The task is to find, among 13 crystals of space group Cm, a crystal whose minimum direct gap is 1.214 eV, with a tolerance of 0.040 eV. Each candidate is calculated in turn using PBE+D3(BJ) in GPAW. The mean atomic mass of each candidate is known already. The values are these:

```
candidate   mean atomic mass (u)
WMo2Se2S4                     74
InBi2SbS6                     85
Ga6TeSe3S2                    71
AlInS3                        48
Mo5Te3Se7                     94
Sb4Te4SeS                    111
ZnSn5O6                       63
Sn4SeS7                       65
WMoTe4                       132
ZrHf3N4Cl4                    69
W4TeSe7                      118
Al2SeS                        41
NbReWS6                       73
```

Within crystals of space group Cm, earlier calculations suggest that a higher mean atomic mass usually comes with a smaller minimum direct gap. That tendency guides which candidate is tried next.

1. The first candidate is NbReWS6, whose minimum direct gap comes out as 1.005 eV.
2. As the result lies below the target, the next choice is Sn4SeS7, with a lower mean atomic mass of 65 u. It gives 1.133 eV.
3. Assuming a straight line through the last two results gives an estimated mean atomic mass of 60 u. Of the candidates still open, ZnSn5O6, with 63 u, is closest. It gives 1.251 eV.

This crystal is therefore the one we were looking for, and no further candidates need checking.